Finding a crystal with the wanted band gap among crystals of 5 elements

Among 13 crystals of 5 elements, I wanted one with a band gap of 3.33 eV, to within 0.20 eV. The band gap was calculated with revPBE in SIESTA 5.4.2 for one candidate at a time. Structure relaxation was done earlier with PBEsol, and I kept those structures here.

I had the mean atomic mass for every candidate beforehand. Here it is:

| candidate | structure | mean atomic mass (u) |
|---|---|---|
| Zr2Hf2TaNbN6 | C2 | 75 |
| KY3TeSeS3 | P-6 | 68 |
| SrLi2TaNbO7 | P4/mmm | 41 |
| NaLiTaNbO6 | R3 | 40 |
| VNi2Pd3SiGe2 | Pm | 73 |
| Zn2Cd2Te2SeS | P3m1 | 90 |
| NaLiAsPN4 | I-4 | 24 |
| Zn2Pb2Te2SeS | P3m1 | 114 |
| Y3AgTeSeS3 | P-6 | 75 |
| SrLi2TaNbO7 | I4mm | 41 |
| LaTiAlPbO6 | F-43m | 52 |
| ScInSiGeO7 | P1 | 34 |
| ScAl4Ga2InO12 | P1 | 30 |

In earlier results for crystals of 5 elements, the band gap is mostly smaller when the mean atomic mass is higher. This trend guides the choice.

First candidate: Zn2Cd2Te2SeS, with 0.97 eV. To bring the value up I chose SrLi2TaNbO7 (I4mm), with a lower mean atomic mass (41 u). It gives 1.58 eV. Since the result is below the target, I picked NaLiAsPN4, with a lower mean atomic mass of 24 u. Its result is 4.10 eV. Linear estimate: mean atomic mass of about 29 u. Nearest candidate left: ScAl4Ga2InO12 (30 u), result 3.28 eV. This is the crystal I was looking for, so the search ends here.